I searched 10 crystals of three elements for one with a maximum zone-centre phonon frequency without LO shift of 351.19 cm⁻¹, allowing 10.00 cm⁻¹ either way. The maximum zone-centre phonon frequency without LO shift of each candidate came from a separate PET-MAD-S 1.6+D3(BJ) calculation in UPET 0.3.1. From earlier calculations, the bulk modulus of each candidate is already known:

| candidate | structure | bulk modulus (GPa) |
|---|---|---|
| Mo5Te2Se8 | Cm | 38.93 |
| Si2SnN4 | Imma | 263.04 |
| Y3In5N8 | Cmm2 | 168.95 |
| ZrSnS4 | P2/m | 35.37 |
| CdHg4Te5 | R3m | 40.81 |
| ZrHfI8 | P2 | 11.91 |
| MgZnCl4 | P-4m2 | 19.28 |
| CsKF2 | P4/mmm | 26.37 |
| Al2InBi3 | I-4m2 | 43.93 |
| RbYF4 | R-3m | 58.38 |

The choice is guided by earlier results for crystals of three elements: in those, a higher bulk modulus mostly came with a higher maximum zone-centre phonon frequency without LO shift.

The first candidate is ZrHfI8, and its maximum zone-centre phonon frequency without LO shift comes out at 221.22 cm⁻¹.

This is less than the target, which points toward a higher bulk modulus. RbYF4, with 58.38 GPa, gives 462.12 cm⁻¹.

The last two results, joined by a straight line, reach the target at a bulk modulus near 36.98 GPa. ZrSnS4 is the nearest remaining candidate, at 35.37 GPa, and comes out at 346.45 cm⁻¹.

This is close enough to the target of 351.19 cm⁻¹, so the search ends here, after three runs.